Searching crystals that contain silicon for a target volume per atom

Which of 10 crystals that contain silicon has a volume per atom of 14.78 Å³, within 0.40 Å³? Candidates are calculated one at a time with MACE-MPA-0 in MACE 0.3.16. Already available for every candidate is the mean atomic mass, listed here.

```
candidate    structure  mean atomic mass (u)
Ti2SiGeN4O2         P1                  28.4
SiGe3            P-4m2                  61.5
CdCu2SiS4         Ama2                  49.5
Si8Ge7C          F-43m                  46.6
HfSiS           P4/nmm                  79.5
YTaCu2Si4         P4mm                  63.7
SrHfNi4Si4        C2/m                  61.3
YNbSi2O8           I-4                  30.5
ZrSi3O8             Pm                  25.3
Zn4SiSnO8         P2/m                  38.3
```

For crystals that contain silicon, past results show a higher mean atomic mass usually together with a larger volume per atom. Candidates are picked accordingly.

Starting with HfSiS, the result is 16.55 Å³.

Above target, so the next pick is YTaCu2Si4, whose mean atomic mass, 63.7 u, is lower. Result: 15.84 Å³.

The linear estimate from the last two results is a mean atomic mass of about 40.1 u. Of the crystals left, Zn4SiSnO8, at 38.3 u, is nearest, and it gives 10.74 Å³.

A linear estimate from the last two results places the target near a mean atomic mass of 58.4 u. The closest remaining candidate is SrHfNi4Si4 (61.3 u), which gives 15.01 Å³.

That matches the target within tolerance, and the search ends with this crystal.